# How to tune the maximum zone-centre vibration frequency of InSb (zinc blende) through the share of Sb replaced by As

Here we search for the share of Sb replaced by As that gives InSb (zinc blende) a maximum zone-centre vibration frequency of 192.9 cm⁻¹, to within 2.0 cm⁻¹. The calculations are done with PBE+D3(BJ), using CP2K 2026.2. We cannot choose any setting we like here. The only ones we can run are 0, 25, 50, 75 and 100 %.

Our first calculation is at 50 %, and the result is 199.5 cm⁻¹. The result is higher than we want, but one run cannot tell us the direction to take. We therefore make a second run at 75 %, which gives 201.6 cm⁻¹. The result moved away from the target, so we reverse the direction and run at 0 %. It gives 176.3 cm⁻¹. The results at 0 % and 50 % lie on either side of the target. A setting between them, 25 %, is the natural next choice. It gives 192.1 cm⁻¹. That result lies within the tolerance, and we can stop here. The search took four runs. Interpolating between our results, we find that the value would be exactly 192.9 cm⁻¹ at about 27.7 %.